Here's a search for the strain along [1-100] under uniaxial stress at which Ba3Si6N2O12 (P-3) has a uniaxial stress of -1.34 GPa (tolerance 0.20 GPa). All runs are PBEsol, done in VASP. For reference, the setup only allows runs at -2, -1, +1 and +2 %.

I started at -2 % and got -2.55 GPa.
The current value is too low, and more stretching needs more tensile stress. That makes +1 % the sensible next step. It gave 1.25 GPa.
The linear estimate from the last two runs is about -1.0 %. I used the nearest available setting, -1 %, and got -1.28 GPa.
That's within the tolerance, so the search is done.